The search for a specified formation energy among crystals of four elements

Using r2SCAN in VASP, we calculate the formation energy of one candidate after another from 14 crystals of four elements until one comes within 0.100 eV/atom of −3.564 eV/atom. Each candidate's mean nearest-neighbour distance, known from earlier work of this kind, is given in the table that follows.

```
candidate   structure  mean nearest-neighbour distance (Å)
CoNiAu2Sn4       P2/m                               2.6190
CsScPBr           R3m                               2.9176
Cd4TeSeS2          Pm                               2.5994
HfNbCr2Mo4     P4/mmm                               2.7016
AlGa2In2P5        R3m                               2.4077
Nb5Ge2SnC2        R3m                               2.3017
Mg4TeSe2S          Cm                               2.5407
PdPt3SiGe3       I4mm                               2.4871
Sr2HfRuO6        I4/m                               2.1235
BeAg2GeS4       I-42m                               2.2567
LaLuTa2O8          P2                               1.9872
Ca2AlBiO6       Fm-3m                               2.0718
LaScAlN3         P3m1                               2.2665
La2ScInO6      P4/mmm                               2.2045
```

Earlier results for crystals of four elements show that those with a larger mean nearest-neighbour distance mostly have a higher formation energy. This guides the choice of the next candidate.

1. First, La2ScInO6 is calculated, giving −3.119 eV/atom.
2. Since the value exceeds the target, the next candidate should have a smaller mean nearest-neighbour distance. This is Sr2HfRuO6, at 2.1235 Å, which yields −2.914 eV/atom.
3. The result for Sr2HfRuO6 runs against the expected tendency and moves away from the target. Other things besides mean nearest-neighbour distance must play a part, so the search continues. As the result lies above the target, the next choice is LaLuTa2O8, with a smaller mean nearest-neighbour distance of 1.9872 Å. It gives −3.569 eV/atom.

This crystal is therefore the one we were looking for, and no further candidates need checking.